There are 12 crystals that contain aluminium to choose from. We want one with a band gap of 4.89 eV, give or take 0.20 eV. Each candidate is calculated in turn with G0W0@LDA in ABINIT. The crystal structures were relaxed beforehand with a different method, PBEsol. For each candidate, the table shows its known mean atomic mass.

```
candidate,structure,mean atomic mass (u)
AlGa2AsP2,P3m1,50.5
TaAlO4,P-4m2,45.3
AlN,zinc blende,20.5
Al2SbAs,P3m1,62.7
GaAlN2,P3m1,31.2
GaAlP2,P-4m2,39.7
ScAlN2,P3m1,25.0
Al3Sb2As,P3m1,66.6
AlIn2N3,P3m1,49.8
GaAlAs2,P3m1,61.6
AlInAs2,P-4m2,72.9
AlP,wurtzite,29.0
```

The choice follows a trend seen in earlier results for crystals that contain aluminium. In these crystals, the band gap mostly falls as the mean atomic mass rises. A higher mean atomic mass usually means a smaller band gap. The first candidate is ScAlN2. Its band gap comes out at 4.24 eV. The result is below the target. We turn to a crystal with a lower mean atomic mass: AlN, at 20.5 u. Its result is 4.86 eV. With 4.86 eV, AlN is close enough. The search ends here.